# Strain along [110] under uniaxial stress required for a target uniaxial stress in LaCuSO (P4/nmm)

Task: find the strain along [110] under uniaxial stress at which the uniaxial stress of LaCuSO (P4/nmm) reaches 3.22 GPa, within 0.40 GPa. Calculations with WC in SIESTA 5.4.2 answer this. The answer must come from runs at -3, -1.5, +1.5 and +3 %, since these are the only settings that can be computed.

The search begins at +1.5 %, with a result of 1.86 GPa.

The value is too low. Since more stretching needs more tensile stress, the next run uses +3 %, which gives 3.49 GPa.

With this result inside the tolerance, the search ends. It took two runs.

Between the runs, interpolation gives about +2.75 % for exactly 3.22 GPa.